Which of 15 crystals of space group Cmmm has a band gap of 2.68 eV, within 0.09 eV, is determined with optB88-vdW in CP2K, the band gap being calculated for one candidate at a time.

Each candidate is listed below with its mean atomic mass, known in advance.

| candidate | mean atomic mass (u) |
|---|---|
| TiCl2F2 | 31.35 |
| NbSi | 60.50 |
| AuSbF4 | 65.79 |
| Ta2O5 | 63.13 |
| HfSiO4 | 45.10 |
| AgMo | 101.91 |
| W2SiGe | 117.10 |
| W2O5 | 63.95 |
| HfSnO4 | 60.20 |
| TaSbCl8 | 58.63 |
| ZrHf3C4 | 84.34 |
| Mg5ZnO6 | 23.57 |
| NbSbCl8 | 49.83 |
| NbW | 138.37 |
| HfTiN | 80.12 |

It is known from earlier results for crystals of space group Cmmm that the band gap is mostly smaller when the mean atomic mass is higher. The search is directed accordingly.

ZrHf3C4 is calculated first and yields 0.00 eV. This is too low, so a crystal with a lower mean atomic mass is taken next: Mg5ZnO6, with 23.57 u. It gives 2.68 eV. This crystal is therefore the one sought, and the search is ended.